**Which value of the biaxial strain in the (001) plane brings TiSnPb2O6 (Pmm2) to the wanted mean nearest-neighbour distance**

The question was what biaxial strain in the (001) plane brings the mean nearest-neighbour distance of TiSnPb2O6 (Pmm2) to 2.0540 Å, give or take 0.0010 Å. I searched for the answer with PBEsol in VASP. The settings available to me are -2.4, -1.2, 0, +1.2 and +2.4 %, and nothing in between.

The first calculation was at 0 %. It came out at 2.0483 Å. The value so far was too low. Since stretching a crystal usually moves its atoms apart, I knew which side to go to, and the next run at +2.4 % gave 2.0585 Å.

The last two runs, joined by a straight line, point to about +1.3 %. I went with +1.2 %, the closest I could do, which gave 2.0537 Å. This meets the target of 2.0540 Å within the tolerance, and I ended the search after three runs.